## Basal-plane lattice thermal conductivity at 300 K of BeSO4 (I-4) as a function of pressure: locating a target value

For BeSO4 (I-4), the pressure is sought at which the basal-plane lattice thermal conductivity at 300 K equals 18.60 W/(m K) within 0.30 W/(m K). The search uses PBEsol as implemented in Quantum ESPRESSO 7.5. It should be borne in mind that the workflow permits runs at 0, 1.5, 3 and 4.5 GPa alone.

A first calculation at 3 GPa returns 20.26 W/(m K). Too high so far. A second run, needed to establish the direction, is made at 0 GPa and returns 15.45 W/(m K). The last two points, joined by a straight line, meet the target at around 2.0 GPa. Taking the nearest available setting, 1.5 GPa, the result is 18.48 W/(m K). This falls within tolerance, so the search is complete after three runs.